The aim is to find the biaxial strain in its plane at which MoSeS (single layer) has a mean nearest-neighbour distance of 2.467 Å, within 0.001 Å. The mean nearest-neighbour distance is calculated with Stillinger-Weber in LAMMPS. Calculations are available only at 0, +0.5, +1 and +2 %.

A first calculation at 0 % gives 2.443 Å.

The value so far is too low. Since stretching a crystal usually moves its atoms apart, the next setting is +1 %, which gives 2.455 Å.

A straight line through the last two runs reaches the target at about +2.00 %. The nearest available setting is +2 %, which gives 2.467 Å.

The result lies within the tolerance, so the search stops here.